The problem is to find which of 13 crystals of space group Pmm2 that contain germanium has a density of 7.723 g/cm³, within 0.100 g/cm³. The density is calculated with PBEsol in SIESTA 5.4.2, for one candidate at a time. The table below gives the mean atomic mass of every candidate, which is known beforehand.

```
candidate   mean atomic mass (u)
GeSnPbC                      103
Sr2Au2SiGe                   112
KLaAl2Ge2                     63
Ti3TaSi3Ge                    60
Ge3SnPb4                     146
RbLaAl2Ge2                    71
Si7Ge                         34
CsLaAl2Ge2                    79
NaLaAl2Ge2                    60
Zr3TaSi3Ge                    76
Sr2Ag2SiGe                    82
LaPt2GePb                    162
GaGe2Sn                       83
```

For crystals of space group Pmm2 that contain germanium, earlier results indicate that the density is mostly higher where the mean atomic mass is higher. The choice of candidate is guided accordingly.

For Zr3TaSi3Ge, the first candidate, the density is found to be 7.293 g/cm³. The value lies below the target, which points to a crystal with a higher mean atomic mass. For Sr2Ag2SiGe, with 82 u, the result is 5.765 g/cm³. The result for Sr2Ag2SiGe does not follow the expected tendency, moving away from the target. We conclude that the mean atomic mass is not all that counts and carry on. As the result is too low, we proceed to Sr2Au2SiGe, whose mean atomic mass of 112 u is higher. The calculation gives 7.655 g/cm³. This meets the requirement, and the search is complete after three runs.